Finding a prescribed ionisation energy within films that contain arsenic

Among 14 films that contain arsenic, we seek one with an ionisation energy of 5.84 eV (within 0.04 eV). Candidates are calculated singly, with r2SCAN in GPAW, until one meets this.

Earlier calculations give the mean nearest-neighbour distance for every candidate, as set out in the following table.

```
candidate          crystal structure    film  mean nearest-neighbour distance (Å)
AlGa4As5(010)                     Cm   4.0 Å                                 2.39
Al2InAs3(11-20)                 P3m1   8.2 Å                                 2.47
AlGa2As3(11-20)                 P3m1  10.0 Å                                 2.44
AlGa2SbAs2(100)                I-4m2   6.2 Å                                 2.49
Al3As2P(010)                    Imm2   6.0 Å                                 2.40
B3AsP2(11-20)                   P3m1   8.1 Å                                 1.95
BeSiAs2(110)                   I-42d   3.8 Å                                 2.23
AlIn2As3(100)                  I-4m2   4.2 Å                                 2.50
GaIn2Sb2As(11-20)               P3m1   8.8 Å                                 2.64
PdPtAs4(001)                  P2_1/c   6.0 Å                                 2.40
GaB2As3(100)                    Imm2   7.2 Å                                 2.11
Ga2InAs3(010)                 Cmc2_1   7.1 Å                                 2.45
LiMgAs(110)             half-Heusler   4.4 Å                                 2.58
AlAs(110)                zinc blende   6.0 Å                                 2.44
```

Within films that contain arsenic, earlier calculations suggest that a larger mean nearest-neighbour distance usually comes with a lower ionisation energy. That tendency guides which candidate is tried next.

1. Starting with AlIn2As3(100), we obtain an ionisation energy of 5.41 eV.
2. As the result lies below the target, the next choice is BeSiAs2(110), with a smaller mean nearest-neighbour distance of 2.23 Å. It gives 5.85 eV.

This is the crystal that was sought, so the search stops after two runs.